At what biaxial strain in the (100) plane does ZnGeSeC (I2_12_12_1) reach a minimum direct gap of 0.87 eV, within 0.01 eV? To find out, I run calculations with r2SCAN in GPAW. Structural relaxation was done beforehand with PBEsol. For reference, the settings that can be run are 0, +1.5, +3 and +4.5 %. Values in between cannot be computed directly.

I start at 0 %, which gives 1.11 eV. The starting point was the extreme setting, and the value it produced was too high. Because no setting lies further out, the remaining candidates are all on one side. Running +1.5 % gives 1.05 eV. Still short of the target in the same direction. The run at +3 % gives 0.98 eV. The straight line through the two latest points crosses the target at roughly +5.4 %. At +4.5 %, the nearest setting, the value is 0.87 eV. With this result inside the tolerance, the search is complete after four runs.

The table below lists all runs described above, in the order in which they were made.

| strain (%) | minimum direct gap (eV) |
|---|---|
| 0 | 1.11 |
| 1.5 | 1.05 |
| 3 | 0.98 |
| 4.5 | 0.87 |